Suppose we want the density of CoNiSi4 (R-3m) to be 5.092 g/cm³, give or take 0.006 g/cm³. What biaxial strain in the (10-10) plane is needed? Calculations with PBEsol, using VASP, will tell us. Only the following settings are available for the runs: -1, -0.5, 0, +0.5 and +1 %.

We begin at 0 %, which gives 5.032 g/cm³.

At the moment the value is too low. It helps to recall that stretching a crystal usually lowers its density. Following this, we choose -1 %, and the result is 5.091 g/cm³. The result is close enough to the target value of 5.092 g/cm³, so no further runs are needed.